This exercise finds the biaxial strain in the (0001) plane giving AlFeBi2O6 (R3) an in-plane stress of 3.1 GPa, within 0.7 GPa. All runs are PBEsol calculations in GPAW 26.7.0. The calculations can be set up for the following settings and no others: -2, -1, +1 and +2 %.

At -2 %, the first calculation yields -7.2 GPa.
It is known that more stretching needs more tensile stress. The value so far is too low, so the next run uses +1 %, with a result of 3.5 GPa.
This meets the target of 3.1 GPa within the tolerance, and the search stops.
An interpolation between the runs places exactly 3.1 GPa at about +0.89 %.